### Which biaxial strain in the (001) plane brings the mean nearest-neighbour distance of BaSrHf2O6 (P4/mmm) to a set value

We look for the biaxial strain in the (001) plane that brings the mean nearest-neighbour distance of BaSrHf2O6 (P4/mmm) to 2.208 Å, allowing a deviation of 0.003 Å. The runs are PBEsol calculations carried out in VASP. Here the available settings are -3, -1.5, 0, +1.5 and +3 %, and results exist for no others.

Starting at 0 %, the result is 2.223 Å. We know that stretching a crystal usually moves its atoms apart. With the value so far too high, this tells us to continue with −3 %, and that run yields 2.183 Å. On a straight line through the last two points, the target lies at about −1.1 %. The closest setting we can use is −1.5 %, and there the result is 2.206 Å. That is close enough to the target, and the search is complete after three runs.